This search covers 11 crystals of space group P4mm that contain oxygen. It seeks a minimum direct gap of 2.553 eV (tolerance 0.080 eV) and calculates it with LDA in VASP 6.6.1 for one candidate at a time.

Known volume per atom of the candidates, from earlier calculations, is listed below.

```
candidate	volume per atom (Å³)
CaSnO3	12.9
Sr2TiSnO6	12.3
NaNbO3	12.1
CsLaO2	20.6
MgTiO3	11.7
BaTiO3	12.4
NaNbBi2O6	14.4
SrTiO3	11.5
CsYO2	20.1
Cr2Ag6BrClO8	14.8
CaTiO3	11.3
```

Earlier results for crystals of space group P4mm that contain oxygen show that those with a larger volume per atom mostly have a smaller minimum direct gap. This guides the choice here.

CsYO2 is run first and yields 0.398 eV. To bring the value up, BaTiO3 follows, whose volume per atom of 12.4 Å³ is smaller. Result: 2.013 eV. Too low, so next is CaTiO3, with its smaller volume per atom (11.3 Å³). It comes out at 2.714 eV. Above the target. A larger volume per atom is tried with NaNbO3 (12.1 Å³), which gives 2.572 eV. This is the crystal that was sought, and the search ends.